We screened 13 crystals of space group P6_3/mmc for an elastic constant C33 of 470.13 GPa, within 20.00 GPa, by calculating one candidate at a time with PET-OMAD-S in UPET 0.3.1. For each candidate, the mean nearest-neighbour distance had been obtained in earlier calculations. These values are shown below.

| candidate | mean nearest-neighbour distance (Å) |
|---|---|
| Sc2Ge | 2.791 |
| AlAgO2 | 1.963 |
| MgGa2P2 | 2.461 |
| KLiTe | 3.019 |
| AlCuO2 | 1.867 |
| Ta2Al3C4 | 2.051 |
| Li2CuAs | 2.491 |
| ScOs2 | 2.680 |
| Li9Ge4 | 2.570 |
| Ti2GaSi | 2.530 |
| Hf3Be | 2.876 |
| NaLiS2 | 2.425 |
| AlMo3C2 | 2.217 |

Candidates were chosen according to earlier findings for crystals of space group P6_3/mmc, in which a larger mean nearest-neighbour distance mostly accompanied a lower elastic constant C33. The first candidate was Ta2Al3C4, with a calculated elastic constant C33 of 356.04 GPa. The value lay below the target, and the search moved to a smaller mean nearest-neighbour distance. The candidate AlCuO2, with a mean nearest-neighbour distance of 1.867 Å, gave 570.54 GPa. The last two results, joined by a straight line, pointed to a mean nearest-neighbour distance of about 1.953 Å. Among those left, AlAgO2 was closest at 1.963 Å, and it gave 480.40 GPa. This crystal was therefore identified as the one sought, and the search ended after three runs.